# Searching crystals that contain nickel for a target maximum zone-centre phonon frequency without LO shift

Which of 11 crystals that contain nickel has a maximum zone-centre phonon frequency without LO shift of 195.6 cm⁻¹, within 10.0 cm⁻¹? We compute the maximum zone-centre phonon frequency without LO shift one candidate at a time with PBEsol in VASP.

Each candidate's mean nearest-neighbour distance, from earlier calculations:

\begin{tabular}{lrr}
\hline
candidate & structure & mean nearest-neighbour distance (Å) \\
\hline
Be2CoNi & Heusler & 2.2256 \\
TiAlNiCu & P4mm & 2.5135 \\
Ti2NiMo & P4/mmm & 2.6405 \\
Mg2Ni & I4/mcm & 2.6285 \\
Zr2NiPt & Amm2 & 2.6964 \\
NiRu3 & P-6m2 & 2.5715 \\
Ni3S2 & R32 & 2.2175 \\
GaNi3 & Cu3Au type & 2.4954 \\
HfAlNi2 & Heusler & 2.6048 \\
La2ZnNiO6 & R-3 & 1.9999 \\
NiAg2Sn & Heusler & 2.7671 \\
\hline
\end{tabular}

Among crystals that contain nickel, a larger mean nearest-neighbour distance has mostly gone with a lower maximum zone-centre phonon frequency without LO shift in earlier results. The choice follows this.

First up is HfAlNi2: 287.6 cm⁻¹. Since the value is too high, we pick NiAg2Sn with its larger mean nearest-neighbour distance (2.7671 Å) and obtain 164.6 cm⁻¹. From a straight line through the last two points, the mean nearest-neighbour distance should be near 2.7262 Å. We choose Zr2NiPt, with 2.6964 Å, and obtain 197.8 cm⁻¹. That matches 195.6 cm⁻¹ within tolerance, and this crystal is the one looked for, found after three runs.